Using the unnamed code with PBE, we search for the pressure at which the density of W (bcc) equals 20.58 g/cm³ within 0.09 g/cm³. Calculations can only be run at the following settings: -2, -1, 0, 0.9, 2.1, 4.5, 9, 15, 22.5 and 30 GPa.

Starting at 0 GPa, we obtain 18.92 g/cm³. The value so far is too low. Since pressure raises the density, the next setting should be 9 GPa, which gives 19.45 g/cm³. A linear estimate from the last two runs puts the target at about 28.19 GPa. The nearest setting we can use is 30 GPa, giving 20.56 g/cm³. The target of 20.58 g/cm³ is met within the tolerance, and the search ends here.